Among 9 crystals of space group Im-3m, we seek one whose elastic constant C11 is 118.4 GPa within 10.0 GPa, calculating candidates one by one with PBE in the unnamed plane-wave code.

For each candidate, the volume per atom is known from earlier calculations and appears in the following table.

\begin{tabular}{lr}
\hline
candidate & volume per atom (Å³) \\
\hline
Y3ScRh4 & 19.40 \\
Y3ScAu4 & 22.56 \\
Au7W & 17.67 \\
Ta4Co7Ge6 & 13.58 \\
Y3Mg4Sc & 26.49 \\
Y3ScHg4 & 24.97 \\
In7Mo & 24.30 \\
NbAu7 & 18.02 \\
InMo7 & 16.32 \\
\hline
\end{tabular}

Among crystals of space group Im-3m, a larger volume per atom mostly goes with a lower elastic constant C11, according to earlier results. The search uses this trend to pick the next candidate.

First, Au7W is calculated, giving an elastic constant C11 of 154.7 GPa. The value is too high, which points to a larger volume per atom. The next candidate, Y3ScRh4 at 19.40 Å³, gives 150.9 GPa. This is too high, so a crystal with a larger volume per atom is next: In7Mo, with 24.30 Å³. It gives 51.3 GPa. With the result below the target, the search moves to a smaller volume per atom and takes Y3ScAu4 (22.56 Å³), which gives 116.2 GPa. This crystal meets the target of 118.4 GPa, so the search ends after four runs.